## Band gap of AlInCu2O4 (C2/m) as a function of biaxial strain in the (001) plane

Target: a band gap of 0.946 eV (within 0.005 eV) for AlInCu2O4 (C2/m). The biaxial strain in the (001) plane is varied and each setting is calculated with PBEsol in the unnamed code. Calculations are available only at -1, -0.5, 0, +0.5 and +1 %.

The search begins at 0 % with a result of 0.919 eV. This is too low, and one run does not show which way to go, so a second run is made at -1 %. It gives 0.964 eV.

A straight line through the last two runs reaches the target at about -0.60 %. The nearest available setting, -0.5 %, gives 0.947 eV. This is within the tolerance of the target, and the search ends after three runs.